Here the lattice parameter c of NaBiS2 (R-3m) should come out at 19.233 Å, within 0.090 Å. The unknown is the share of Na replaced by Li. We search for it with PBE runs in GPAW. Calculations can be run at 0, 33.3, 66.7 and 100 %, and at no other setting.

We start at 100 %. The result is 19.019 Å. The first setting was the outermost one available. Its value was too low. So the remaining choices all lie on one side. We try 66.7 % next and obtain 19.487 Å. The search ends without a match. Results for the neighbouring settings 66.7 % and 100 % bracket 19.233 Å, but neither is close enough. We keep 100 %, which gives 19.019 Å. A straight line between them meets the target near 85 %.